For Si (P6_3/mmc), we search for the share of Si replaced by C that gives a lattice parameter a of 3.28 Å within 0.08 Å. The runs use PET-OMat-S in UPET. Calculations are available only at 0, 25, 50, 75 and 100 %.

At 0 %, the result is 3.86 Å. The search began at an end of the available settings. That result exceeds the target. The next candidate is 50 %, on the only side left. It yields 3.09 Å.

Runs at 0 % and 50 % bracket the target. We try 25 %, between them, and obtain 3.50 Å. No setting meets the tolerance. The target of 3.28 Å lies between the results for 25 % and 50 %, two neighbouring settings. The closer one is 50 %, with 3.09 Å. A straight line between the two results reaches the target near 38 %.